Out of 12 films with (11-20) faces, I wanted one whose ionisation energy came to 5.8 eV within 0.1 eV. I ran r2SCAN+D4 calculations in the unnamed plane-wave code, one candidate after another.

I started from the band gap values that earlier calculations had produced for the candidates:

| candidate | crystal structure | film | band gap (eV) |
|---|---|---|---|
| Li4CuAgSb2(11-20) | R3m | 9.2 Å | 0.50 |
| Ga5In10Sb4As11(11-20) | – | 11 Å, Sb at the surface | 1.00 |
| In5Sb2P3(11-20) | R3m | 4.3 Å | 1.72 |
| CaCu2S2(11-20) | P-3m1 | 3.8 Å | 1.76 |
| Ga2O3(11-20) | R-3 | 7.6 Å | 2.76 |
| GaSb(11-20) | wurtzite | 10.8 Å | 1.11 |
| MgO(11-20) | wurtzite | 16.5 Å | 3.87 |
| GaCuO2(11-20) | R-3m | 4.5 Å | 0.88 |
| Zn2Cd2SeS3(11-20) | R3m | 4.0 Å | 2.66 |
| LaAlO3(11-20) | R-3c | 10.7 Å | 4.26 |
| GaAlAs2(11-20) | P3m1 | 16.0 Å | 1.47 |
| AlN(11-20) | wurtzite | 4.7 Å | 2.60 |

For films with (11-20) faces, a larger band gap had mostly gone with a higher ionisation energy in earlier results. I chose candidates with that in mind. First I calculated GaAlAs2(11-20). Its ionisation energy was 5.4 eV. Since the value was too low, I went for CaCu2S2(11-20), with a larger band gap of 1.76 eV. It came out at 4.1 eV. The step to CaCu2S2(11-20) led away from the target, against expectation, so the band gap did not tell the whole story. The search continued. Since the value was too low, I went for MgO(11-20), with a larger band gap of 3.87 eV. It came out at 5.9 eV. The answer was MgO(11-20), at 5.9 eV against a target of 5.8 eV, found after three runs.